# Share of Te replaced by Se as a means of setting the lattice parameter c of GeSn3Te4 (R3m)

We determine the share of Te replaced by Se at which the lattice parameter c of GeSn3Te4 (R3m) reaches 10.8748 Å to within 0.0300 Å, using PBEsol calculations in VASP. No settings other than 0, 25, 50, 75 and 100 % were included in the calculations.

At 100 %, the first run returns 10.2232 Å. With the extreme setting yielding an insufficient value in the first run, the remaining candidates all lie on a single side. The subsequent calculation at 75 % returns 10.4017 Å. A linear estimate based on the last two runs places the target near 9 %. The closest setting available is 0 %, which yields 10.8542 Å. The result agrees with 10.8748 Å to within the tolerance, so the search ends here, after three runs in total.